Calculations with PBEsol in VASP were used to establish the strain along [001] under uniaxial stress at which Ni3C (Pnma) attained a volume per atom of 9.04 Å³, with a tolerance of 0.01 Å³. The grid of settings comprised 0, +1.2, +2.4 and +3.6 % only.

The search began at +3.6 %, where the value was 9.08 Å³.

The result was too high. It is known that stretching a crystal usually gives it more volume. The search therefore moved to +1.2 %, and this run gave 9.01 Å³.

From the last two points, a linear estimate put the target at roughly +2.2 %. The closest setting, +2.4 %, was used next and gave 9.04 Å³.

This was within the tolerance, and the search ended.